The share of As replaced by P is varied until the density of TaAs (I4_1md) lies within 0.05 g/cm³ of 11.92 g/cm³. The density is obtained with PBEsol in GPAW 26.7.0. Only the settings 0, 25, 50, 75 and 100 % are available for calculation.

A first calculation at 0 % gives 12.42 g/cm³.

At the starting setting, which lies at one end of the range, the value came out too high. All remaining candidates lie on one side of this setting. Of these, 50 % was run next. Its result is 11.92 g/cm³. This is within the tolerance. The search is complete.